The task is to find, among 11 crystals that contain tin, one whose mean nearest-neighbour distance is 2.5160 Å, within 0.0300 Å. Candidates are calculated one after another with PBE in GPAW 26.7.0.

For each candidate, the mean atomic mass is known in advance:

```
candidate,mean atomic mass (u)
ZrTiSn2O6 (P4mm),47.3
SnBiSbSe4 (I-4m2),109.3
SnPbSeS (Pmm2),109.2
NaSnHBr2 (P4/mmm),60.5
Mg2ZnSnO4 (P4/mmm),37.1
Si5GeSn2 (Pm),56.3
Ga2Ni3Sn2 (Cm),79.0
Fe3Sn (Fm-3m),71.6
Si5Ge3SnC3 (P3m1),42.8
TiW2SnS8 (C2/m),65.9
ZnSnO2 (P3m1),54.0
```

Earlier results for crystals that contain tin point to a trend. A higher mean atomic mass mostly comes with a larger mean nearest-neighbour distance, so we pick candidates accordingly. First up is TiW2SnS8, which gives 2.4369 Å. The result is below the target, which points to a crystal with a higher mean atomic mass. For Ga2Ni3Sn2, with a mean atomic mass of 79.0 u, the value obtained is 2.5075 Å. This is the crystal we were looking for, so the search ends here.